# Finding the pressure at which CoRuSi2 (P4mm) has a given mean nearest-neighbour distance

The task is to find the pressure at which CoRuSi2 (P4mm) has a mean nearest-neighbour distance of 2.3189 Å. A deviation of 0.0020 Å is allowed. Each run is a calculation with PBE, done in VASP. Calculations are available only at 0, 3, 6, 9 and 12 GPa.

The first setting is 0 GPa. The value there is 2.3359 Å. The value so far is too high. We know that pressure usually brings the atoms closer together. So the next setting is 3 GPa, on the side this points to. It gives 2.3276 Å.

Draw a straight line through the last two results. It meets the target near 6.1 GPa. We run at 6 GPa, the closest setting. The result is 2.3198 Å. This is within the tolerance, so the search ends.